For HfO2 (rutile), the biaxial strain in the (001) plane is varied until the volume per atom reaches 13.26 Å³, within 0.05 Å³. Each value comes from PBE in VASP 6.6.1. Runs are restricted to 0, +1.2, +2.4 and +3.6 %, and no other settings can be requested.

At 0 %, the calculation gives 12.69 Å³. The current result is too low, and stretching a crystal usually gives it more volume. The search therefore moves to +2.4 % and obtains 13.13 Å³.

A straight line through the two latest runs hits the target near +3.1 %, so the next run is at +3.6 %. It gives 13.36 Å³. No setting reaches the target. +2.4 % and +3.6 % are neighbouring settings whose results bracket 13.26 Å³, but neither lies within the tolerance. The closer one is +3.6 %, with 13.36 Å³. A straight line between the two results reaches the target at about +3.1 %.